For LuInPd (P-62m), the biaxial strain in the (0001) plane is varied until the strain normal to the plane is -2.420 % within 0.300 %. All runs use r2SCAN in the unnamed code. The settings open to calculation are -2, -1, +1 and +2 %, and no others.

A first run at -2 % yields 2.664 %.

The current value is too high. It is known that a crystal that is stretched in a plane usually gets thinner across it. The next setting is therefore +1 %, giving -1.149 %.

By a straight line through the last two runs, the target lies near +2.0 %. At +2 %, the nearest available setting, the result is -2.537 %.

That is close enough to the target, so the search stops here.